Wanted is the biaxial strain in the (001) plane at which the density of Fe2Ni5Pt (Cmmm) comes to 10.91 g/cm³, give or take 0.01 g/cm³. The answer comes from calculations with PBEsol in VASP. The available settings are limited to 0, +0.5, +1 and +1.5 %.

The search begins at 0 %, which gives 11.03 g/cm³. So far the value is too high. It is known that stretching a crystal usually lowers its density. This points to +1 % as the next setting. The result is 10.95 g/cm³. The linear estimate from the last two runs is about +1.50 %. The next run uses the nearest available setting, +1.5 %, and gives 10.91 g/cm³. With 10.91 g/cm³ at +1.5 %, the target of 10.91 g/cm³ is met.